The goal was to find, among 12 crystals that contain potassium, a crystal with a formation energy of -2.599 eV/atom, give or take 0.080 eV/atom. Candidates were calculated one by one with r2SCAN in VASP 6.6.1.

Below are the candidates together with their mean nearest-neighbour distance, as found in earlier calculations.

| candidate | structure | mean nearest-neighbour distance (Å) |
|---|---|---|
| KLiCdTe2 | I-4m2 | 3.0517 |
| KNaHCl | I-4m2 | 2.6961 |
| K2NaAlF6 | Fm-3m | 2.0626 |
| Cs3KTi2Ag4Te8 | Amm2 | 2.9525 |
| K2TaBiO6 | P4/mmm | 2.1819 |
| K6ZnSe4 | P6_3mc | 2.9418 |
| K4ZnSb2 | C222_1 | 3.1050 |
| K3Sr | Cu3Au type | 4.6368 |
| KMgSb | P4/nmm | 3.1569 |
| CsK2Sb | Heusler | 3.7442 |
| CsK3P2O6F2 | Pmn2_1 | 1.9025 |
| CsKAgAuCl6 | F-43m | 2.7493 |

Earlier results for crystals that contain potassium showed that those with a larger mean nearest-neighbour distance mostly had a higher formation energy, and this guided the choice.

KMgSb was calculated first. Its formation energy came to -0.741 eV/atom.

The value was too high, pointing to a smaller mean nearest-neighbour distance. The next candidate, CsK3P2O6F2 with 1.9025 Å, gave -2.617 eV/atom.

This crystal met the target, and the search ended there.